Calculations with CP2K at the PBE level are applied to 13 films with (110) faces, one at a time, to find a crystal whose ionisation energy is 6.52 eV within 0.10 eV.

For each of the candidates, the band gap has already been calculated in earlier work, and these values are collected in the table below.

\begin{tabular}{lrrr}
\hline
candidate & crystal structure & film & band gap (eV) \\
\hline
SnSiO4(110) & I4\_1/amd & 11.6 Å & 1.7 \\
Ge6As2N4O3(110) & – & 9 Å, As at the surface & 0.3 \\
AlN(110) & – & 11 Å, Al at the surface & 2.7 \\
AgGaS2(110) & I-42d & 10.2 Å & 1.6 \\
Na2BrF(110) & P4/mmm & 11.2 Å & 4.4 \\
Mg2As2O7(110) & C2/m & 10.3 Å & 3.0 \\
In2Ge2O7(110) & C2/m & 15.9 Å & 1.4 \\
InAs(110) & zinc blende & 8.8 Å & 0.8 \\
RbKCl2(110) & P4/mmm & 19.7 Å & 4.8 \\
MgHf2IN3(110) & P4/mmm & 6.7 Å & 0.3 \\
BN(110) & zinc blende & 5.1 Å & 2.6 \\
InN(110) & zinc blende & 10.7 Å & 0.4 \\
In2SbAs(110) & – & 9 Å, As at the surface & 0.6 \\
\hline
\end{tabular}

Earlier results for films with (110) faces show that those with a larger band gap mostly have a higher ionisation energy, and this trend guided the choice of candidates.

The search starts with AgGaS2(110), for which the calculation gives 5.88 eV.

The value lies below the target, which points to a candidate whose band gap is larger. For BN(110), with 2.6 eV, the result is 6.57 eV.

This crystal is therefore the one that was sought, and the search ended there.